We want a crystal with a mean nearest-neighbour distance of 2.615 Å, within 0.020 Å, from a list of 10 crystals that contain ruthenium. Method: SCAN, program: VASP 6.6.1, one candidate per run.

For guidance, the mean atomic mass of each candidate, already known:

```
candidate	mean atomic mass (u)
TiAlRu (Amm2)	59
RuSi (P2_13)	65
IrRu (P-3m1)	147
NiRu3Si8 (Pm-3m)	49
TiNbRuN3 (P3m1)	47
RuSi (rock salt)	65
RuO2 (rutile)	44
Hf2TiRuN4 (Pmmm)	70
Al3Ru2 (P-3m1)	57
TaCo2Ru (P4/mmm)	100
```

For crystals that contain ruthenium, past results show mean atomic mass and mean nearest-neighbour distance mostly rising together: a higher mean atomic mass, a larger mean nearest-neighbour distance. That steers the search. Starting with TiAlRu: 2.558 Å. Below target. Next is RuSi (P2_13), with a higher mean atomic mass (65 u). Result: 2.380 Å. Not what the rule of thumb predicted: RuSi (P2_13) is further off. Mean atomic mass isn't everything here. On to the next. Since the result is too low, TaCo2Ru comes next. Its mean atomic mass of 100 u is higher. The calculation gives 2.605 Å. So this crystal is the one the search was after. Done after three runs.